# Choice of thickness of a film with (111) faces to reach a specified surface energy for Fe (bcc)

This section determines, by CHGNet 0.3.0 calculations in the chgnet package, the thickness of a film with (111) faces that brings the surface energy of Fe (bcc) to 1.732 J/m² with a tolerance of 0.005 J/m². The available runs are restricted to 4.9, 7.3, 9.8 and 12.2 Å.

A first calculation at 12.2 Å returns 1.719 J/m². The first run was made at one end of the range of settings, and its value came out too low. Only settings on one side of it therefore remain, so 9.8 Å was run next, giving 1.720 J/m².

Continuing in the same direction, since the last step did not go far enough, a run at 7.3 Å gives 1.733 J/m². This is within tolerance of the target, so the search ends here.

All runs discussed in this section are collected in the table below, in chronological order.

```
thickness (Å)  surface energy (J/m²)
12.2                           1.719
9.8                            1.720
7.3                            1.733
```